Calculations with LDA in GPAW 26.7.0, one candidate at a time, are used to find which of 13 crystals that contain titanium has a longitudinal speed of sound of 5.54 km/s, allowing 0.20 km/s.

Earlier calculations already provide the volume per atom of each candidate, listed in the table below.

```json
[
  {"candidate": "TiAl2B6 (R-3m)", "volume per atom (Å³)": 8.22},
  {"candidate": "TiNiSi (half-Heusler)", "volume per atom (Å³)": 13.63},
  {"candidate": "TiSiSe (P4/nmm)", "volume per atom (Å³)": 15.37},
  {"candidate": "TiRhSb (half-Heusler)", "volume per atom (Å³)": 18.20},
  {"candidate": "TiTaAl6 (Cmmm)", "volume per atom (Å³)": 15.22},
  {"candidate": "TiRhAs (half-Heusler)", "volume per atom (Å³)": 16.16},
  {"candidate": "TiSiO4 (Cmmm)", "volume per atom (Å³)": 8.95},
  {"candidate": "TiTaMo2 (Heusler)", "volume per atom (Å³)": 15.42},
  {"candidate": "BaTiO3 (cubic perovskite)", "volume per atom (Å³)": 12.29},
  {"candidate": "TiTaGe2 (Amm2)", "volume per atom (Å³)": 15.73},
  {"candidate": "Ti3InN4 (Pm-3m)", "volume per atom (Å³)": 9.95},
  {"candidate": "TiNiGe (half-Heusler)", "volume per atom (Å³)": 14.16},
  {"candidate": "Ba2ZrTiO6 (Fm-3m)", "volume per atom (Å³)": 13.18}
]
```

The choice is guided by a trend seen in earlier results for crystals that contain titanium: those with a larger volume per atom mostly have a lower longitudinal speed of sound. To start with, TiSiO4 is calculated and gives 10.54 km/s. That is too high, so the next candidate should have a larger volume per atom: TiRhAs, with 16.16 Å³. It gives 5.85 km/s. Being too high, the result points towards a larger volume per atom, so TiRhSb is tried next. Its volume per atom is 18.20 Å³, and it yields 5.48 km/s. That is within the tolerance, so this crystal is the one the search was looking for, found after three runs.